To identify which of 10 films with (100) faces has an ionisation energy of 5.199 eV, within 0.200 eV, candidates are calculated singly with rSCAN in VASP. The calculations used structures previously relaxed with r2SCAN.

The band gap of each candidate is known from earlier calculations and is listed below.

```
candidate	crystal structure	film	band gap (eV)
BaCdAsF(100)	P4/nmm	4.4 Å	1.05
GaB2N3(100)	Imm2	8.2 Å	2.53
HfO2(100)	Pca2_1	10.4 Å	4.65
GeO2(100)	rutile	11.1 Å	2.76
Al2PN(100)	P-4m2	16.0 Å	1.00
Ga5As3P2(100)	Imm2	7.9 Å	1.38
AlIn2Sb3(100)	I-4m2	6.8 Å	0.32
SrAgSF(100)	P4/nmm	8.1 Å	1.25
Mg5Te3Se2(100)	C2/m	4.6 Å	1.94
TiGeO4(100)	P-42_1m	9.1 Å	2.47
```

As a guide, earlier data on films with (100) faces show that the ionisation energy is mostly higher for those whose band gap is larger.

1. For GeO2(100), the first candidate, the ionisation energy comes out as 8.862 eV.
2. This is above the target, so the next candidate has a smaller band gap: AlIn2Sb3(100), with a band gap of 0.32 eV. It gives 4.923 eV.
3. A straight line through the last two results puts the target at a band gap of about 0.49 eV. Of the remaining candidates, Al2PN(100) comes nearest (1.00 eV) and gives 5.062 eV.

The result agrees with the target of 5.199 eV within the tolerance. The search ends with this crystal.